# Setting the share of O replaced by Cl to get the target lattice parameter a for RuO2 (rutile)

The question was what share of O replaced by Cl brings the lattice parameter a of RuO2 (rutile) to 4.81 Å, give or take 0.02 Å. I searched for the answer with PBEsol in VASP. The settings available to me are 0, 6.25, 12.5 and 25 %, and nothing in between.

I began with 6.25 %, which gave 4.54 Å.

This was too low. To see which way the value moves, I ran 12.5 % as well and got 4.62 Å.

Following a straight line through the last two results, I expected the target near 27.3 %. So I tried 25 %, the nearest setting, and got 4.81 Å.

This is close enough to 4.81 Å, and the search ended with that run.